The aim is to find the biaxial strain in its plane at which the work function of TaMoTe4 (single layer) reaches 4.990 eV, within 0.004 eV. This is determined by calculations with PBE in GPAW 26.7.0. Calculations are available only at the following settings: 0, +1, +2 and +3 %.

The first run, at 0 %, gives 4.967 eV.

At the extreme setting used first, the computed value is too low. The remaining settings lie on a single side, and +2 % is taken next. It gives 5.011 eV.

From the last two points, a linear estimate puts the target at roughly +1.0 %. Using +1 %, the nearest available setting, the calculation gives 4.987 eV.

The result matches the target within the tolerance, and the workflow stops after three runs.